# Screening crystals of four elements by minimum direct gap

The task is to pick from 11 crystals of four elements the one whose minimum direct gap is 3.094 eV, to within 0.100 eV. Each candidate in turn is calculated with PBE+D3(BJ), using CP2K 2026.2. From earlier calculations, the candidates have these formation energies:

| candidate | formation energy (eV/atom) |
|---|---|
| Li2HClO (Pnma) | -1.73 |
| AgBiH4O4 (P2/m) | -0.82 |
| HgPbTeSe (R3m) | -0.15 |
| Ba2SnPbCl8 (P4mm) | -1.91 |
| Al5SbAs2P2 (R3m) | -0.40 |
| Na2In2SeO3 (Imm2) | -1.31 |
| Bi4TeSe4O (Cm) | -0.44 |
| LiBiH4O4 (P2/m) | -1.17 |
| Zn3Cd3HgSe7 (R3m) | -0.51 |
| AlBAsN (R3m) | -0.60 |
| Sb6Te6Se2S (Cm) | -0.16 |

Earlier results for crystals of four elements link the two properties: a higher formation energy usually means a smaller minimum direct gap. We use this to choose.

Starting with Sb6Te6Se2S, we obtain 0.325 eV. That is too low. So we take a crystal with a lower formation energy: LiBiH4O4, at -1.17 eV/atom. It gives 2.551 eV. Assuming a straight line through the last two results, the target lies at a formation energy of about -1.42 eV/atom. We pick Na2In2SeO3, whose formation energy of -1.31 eV/atom is closest, and get 0.503 eV. The result for Na2In2SeO3 went the wrong way. The formation energy does not fully control the result. The search continues. Since the value is too low, the next candidate has a lower formation energy. That is Ba2SnPbCl8, with -1.91 eV/atom. Its result is 3.092 eV. The target was 3.094 eV, and this crystal meets it. We stop after four runs.